**Which of the crystals of three elements reaches a target maximum zone-centre phonon frequency without LO shift**

The target is a maximum zone-centre phonon frequency without LO shift of 551.92 cm⁻¹, with a tolerance of 20.00 cm⁻¹. We compute candidates from 12 crystals of three elements one after the other, using SevenNet-0 in SevenNet. Each candidate comes with a known mean atomic mass, as listed here:

<table>
<tr><th>candidate</th><th>structure</th><th>mean atomic mass (u)</th></tr>
<tr><td>Al2RuMo5</td><td>P-4m2</td><td>79</td></tr>
<tr><td>Nb4CN3</td><td>Pmmm</td><td>53</td></tr>
<tr><td>Ga2FePt</td><td>P4/mmm</td><td>98</td></tr>
<tr><td>TaCdO3</td><td>cubic perovskite</td><td>68</td></tr>
<tr><td>Hf3C2N</td><td>Immm</td><td>96</td></tr>
<tr><td>Pb2SbF</td><td>P4/mmm</td><td>139</td></tr>
<tr><td>Ni3PdGe4</td><td>Pm</td><td>72</td></tr>
<tr><td>LuScO3</td><td>P3m1</td><td>54</td></tr>
<tr><td>SrPbF4</td><td>R-3m</td><td>62</td></tr>
<tr><td>VMo2N3</td><td>P-3m1</td><td>47</td></tr>
<tr><td>MgHfO3</td><td>Cmce</td><td>50</td></tr>
<tr><td>SnSiO4</td><td>Pmma</td><td>35</td></tr>
</table>

Among crystals of three elements, a higher mean atomic mass has mostly gone together with a lower maximum zone-centre phonon frequency without LO shift in earlier results, and the search makes use of this.

The search opens with MgHfO3. Its maximum zone-centre phonon frequency without LO shift is 682.56 cm⁻¹.

This is too high, so we take a crystal with a higher mean atomic mass next: SrPbF4, whose mean atomic mass is 62 u. It gives 288.35 cm⁻¹.

A linear estimate from the last two results places the target near a mean atomic mass of 54 u. We take LuScO3, the closest remaining candidate at 54 u, and obtain 550.17 cm⁻¹.

The value meets the target of 551.92 cm⁻¹ within the tolerance, so this crystal is the one we want.